# Screening crystals of space group P2/m by shear modulus

To find which of 10 crystals of space group P2/m reaches a shear modulus of 120 GPa within 6 GPa, calculations with PET-MAD-S 1.6 in UPET are made candidate by candidate. Listed below is the volume per atom of each candidate, taken from earlier calculations.

```json
[
  {"candidate": "ZrTi2N3", "volume per atom (Å³)": 10.5},
  {"candidate": "ZrHfTi6N8", "volume per atom (Å³)": 10.1},
  {"candidate": "Ti2TaNbN4", "volume per atom (Å³)": 10.1},
  {"candidate": "Cs5RbBr6", "volume per atom (Å³)": 39.6},
  {"candidate": "Cs5RbCl6", "volume per atom (Å³)": 34.7},
  {"candidate": "TaNb5", "volume per atom (Å³)": 18.2},
  {"candidate": "HfTiMo2N4", "volume per atom (Å³)": 10.4},
  {"candidate": "Cs5RbI6", "volume per atom (Å³)": 47.8},
  {"candidate": "YSc2InN4", "volume per atom (Å³)": 12.5},
  {"candidate": "MgInS2I", "volume per atom (Å³)": 26.9}
]
```

The choice is guided by earlier results for crystals of space group P2/m: in these, a larger volume per atom mostly comes with a lower shear modulus. First comes TaNb5, with a shear modulus of 15 GPa. With the result below the target, ZrHfTi6N8 is chosen for its smaller volume per atom of 10.1 Å³. It gives 148 GPa. A straight line through the last two results puts the target at a volume per atom of about 11.8 Å³. Of those left, YSc2InN4 comes nearest (12.5 Å³), and it gives 121 GPa. The crystal thus meets the target within the tolerance, and the search ended.